The aim is to locate the strain along [010] under uniaxial stress for which In4SbAs2P (Amm2) has a transverse strain of 0.318 %, accurate to 0.040 %, and SIESTA calculations at the PBE level serve this purpose. In practice this question can only be addressed at -1.6, -0.8, +0.8 and +1.6 %, since these are the only settings at which runs are possible.

Starting at +1.6 %, one obtains −0.436 %. The result so far was too low, and since a crystal that is stretched in one direction usually shrinks across it, the next run used −0.8 %, which gave 0.215 %.

The last step went in the right direction but not far enough, so the next run is made further on, at −1.6 %, giving 0.432 %. The search thus closed without success. Between the adjacent settings −1.6 % and −0.8 % the result passes through the target of 0.318 %, yet neither of them lies within the tolerance. The nearer is −0.8 %, which gives 0.215 %, and linear interpolation between the two results points to a setting of about −1.18 %.

The runs described above are collected in the following table in the order in which they were carried out.

```
strain (%),transverse strain (%)
1.6,-0.436
-0.8,0.215
-1.6,0.432
```